One candidate at a time, the band gap of 11 crystals that contain magnesium is calculated with LAK in VASP until one comes to 0.93 eV within 0.20 eV. All structures were relaxed with PBEsol before these calculations.

Known values of mean atomic mass for all candidates are as follows.

| candidate | structure | mean atomic mass (u) |
|---|---|---|
| MgZnCd4O6 | Cm | 52.94 |
| Mg6CuAu | P4/mmm | 50.79 |
| Mg5TeS4 | R-3m | 37.74 |
| MgTiBi2O6 | R-3 | 58.61 |
| Mg2GeSnN4 | Pc | 37.00 |
| Mg5SeS4 | R3m | 32.87 |
| Y2MgNiAu | Cmmm | 91.56 |
| Mg2HfSnO6 | R3 | 44.18 |
| MgPbO2 | P4/nmm | 65.88 |
| MgCd5 | P-62m | 97.73 |
| MgCd4Te2Se3 | R3m | 96.61 |

Among crystals that contain magnesium, a higher mean atomic mass has mostly gone with a smaller band gap in earlier results. The choice follows this.

A first calculation, for Mg2HfSnO6, gives 4.42 eV. Above target. Next is MgCd4Te2Se3, whose mean atomic mass is higher, at 96.61 u. It returns 1.05 eV. The search ends with this crystal, which meets the target after two runs.